The question here is what strain along [1-100] under uniaxial stress brings the mean nearest-neighbour distance of ZrAl4C4 (P-3m1) to 2.0368 Å, to within 0.0010 Å. Calculations with PBE in Quantum ESPRESSO 7.5 answer it. The settings we could run are -3, -2, -1 and 0 %. Nothing in between was computed.

At -3 % the result is 2.0302 Å. Stretching a crystal usually moves its atoms apart. Given that the value is too low, -1 % is the sensible next setting, and it gives 2.0437 Å. A straight line through the last two runs reaches the target at about -2.0 %. The nearest available setting is -2 %, which gives 2.0368 Å. This one is inside the tolerance, and the search ends with three runs.